## Matching a target surface energy within films that contain potassium

Aim: among 12 films that contain potassium, find one with a surface energy of 0.40 J/m², within 0.04 J/m². Candidates are calculated one by one with PBEsol in GPAW 26.7.0. The mean nearest-neighbour distance of every candidate is known from earlier calculations and listed below.

<table>
<tr><th>candidate</th><th>crystal structure</th><th>film</th><th>mean nearest-neighbour distance (Å)</th></tr>
<tr><td>RbKCl2(11-20)</td><td>R-3m</td><td>4.5 Å</td><td>2.989</td></tr>
<tr><td>KIn3(110)</td><td>Fm-3m</td><td>10.7 Å</td><td>3.147</td></tr>
<tr><td>KZnP(11-20)</td><td>P6_3/mmc</td><td>8.1 Å</td><td>2.541</td></tr>
<tr><td>KF(110)</td><td>rock salt</td><td>9.4 Å</td><td>2.574</td></tr>
<tr><td>KC(100)</td><td>Immm</td><td>9.3 Å</td><td>2.090</td></tr>
<tr><td>KI(001)</td><td>rock salt</td><td>7.0 Å</td><td>3.465</td></tr>
<tr><td>RbK2Cl3(010)</td><td>Immm</td><td>9.5 Å</td><td>3.133</td></tr>
<tr><td>KAgMo2C2(11-20)</td><td>P-6m2</td><td>9.3 Å</td><td>2.205</td></tr>
<tr><td>KTlO(010)</td><td>C2/m</td><td>3.6 Å</td><td>2.426</td></tr>
<tr><td>KNaTe(001)</td><td>Pnma</td><td>4.6 Å</td><td>3.100</td></tr>
<tr><td>KCSN(010)</td><td>Pbcm</td><td>6.6 Å</td><td>1.685</td></tr>
<tr><td>KFe2As2(101)</td><td>I4/mmm</td><td>3.6 Å</td><td>2.513</td></tr>
</table>

For films that contain potassium, earlier results suggest that the surface energy is mostly lower where the mean nearest-neighbour distance is larger, so the choice follows the mean nearest-neighbour distance.

The first candidate, KZnP(11-20), gives 0.59 J/m². To come down, the next choice is RbKCl2(11-20), whose mean nearest-neighbour distance of 2.989 Å is larger. It gives 0.22 J/m². A straight line through the two latest results reaches the target at a mean nearest-neighbour distance of about 2.771 Å. Next is KF(110), the closest left at 2.574 Å, giving 0.43 J/m². This crystal fits the target, so the search stops here.